# A minimum direct gap to order: picking from crystals of four elements

Which of 11 crystals of four elements has a minimum direct gap of 1.762 eV, within 0.100 eV? To find out, the minimum direct gap is calculated with r2SCAN+SOC in the unnamed code, one candidate at a time. These calculations start from structures that had already been relaxed with PBEsol.

The following table lists the known mean atomic mass of each candidate.

| candidate | mean atomic mass (u) |
|---|---|
| Mg3Cd3SeS5 (Pmm2) | 54.1 |
| Sr3Zr2TiO9 (Cmmm) | 42.5 |
| Cd3HgTe3S (Pmm2) | 119.1 |
| GeSnTeSe (R3m) | 99.5 |
| Mg3HgTe3S (Pmm2) | 86.0 |
| AlIn2SbP2 (Imm2) | 73.4 |
| La2ScInO6 (P2_1/c) | 53.4 |
| YSc2InN4 (I-4m2) | 43.7 |
| AlGa2InP4 (P-4m2) | 50.6 |
| ZrHfTi2O8 (Pmm2) | 41.1 |
| YAl2InN4 (I-4m2) | 39.2 |

Within crystals of four elements, earlier results link a higher mean atomic mass to a smaller minimum direct gap in most cases. That link steers the choice.

The first candidate is Mg3Cd3SeS5, with a minimum direct gap of 1.596 eV. The value falls short, which calls for a lower mean atomic mass. Next comes AlGa2InP4, with 50.6 u, and it yields 1.721 eV. This crystal meets the target, and the search stops here.